Determination of the biaxial strain in the (0001) plane that yields a prescribed volume per atom in TaWSe2S2 (P3m1)

At which biaxial strain in the (0001) plane does the volume per atom of TaWSe2S2 (P3m1) come to 20.325 Å³, within 0.030 Å³? This is determined below with r2SCAN+D3(BJ) in VASP. The settings considered here are restricted to -0.5, 0, +0.5 and +1 %.

At +0.5 %, a value of 20.152 Å³ is obtained. It is known that stretching a crystal usually gives it more volume. With the current value too low, the calculation was therefore repeated at +1 %, which yielded 20.323 Å³. This lies within the tolerance, and the search was concluded after two runs.